This memo reports a search for the pressure at which ScAlGa2O6 (P4/mmm) has a lattice parameter a of 3.7917 Å, to within 0.0030 Å. All runs use PBEsol in VASP. Only the following settings can be checked: 0, 3, 6 and 9 GPa.

The first run, at 9 GPa, gives 3.7496 Å. Current result: too low. It is known that pressure usually shortens the lattice parameters. That points to 6 GPa, which gives 3.7709 Å. A straight line through the last two runs reaches the target at about 3.1 GPa. The nearest available setting is 3 GPa, which gives 3.7929 Å. The result meets the target (3.7917 Å) within tolerance. Search complete.